This report tracks a search: we vary the biaxial strain in the (0001) plane for GeSb2Te2Se2 (R-3m) until its strain normal to the plane reaches −3.5 % within 0.4 %, calculating with LDA in CP2K. At present the workflow accepts just the settings -3, -1.5, +1.5 and +3 %.

At −3 %, the first calculation yields 3.7 %. The result so far is too high. Since a crystal that is stretched in a plane usually gets thinner across it, the search moves to −1.5 %, which gives 1.8 %.

A linear estimate from the last two runs puts the target near +2.7 %. We run the nearest available setting, +3 %, and get −3.4 %. The run at +3 % gives −3.4 % and meets the target of −3.5 %. The search takes three runs.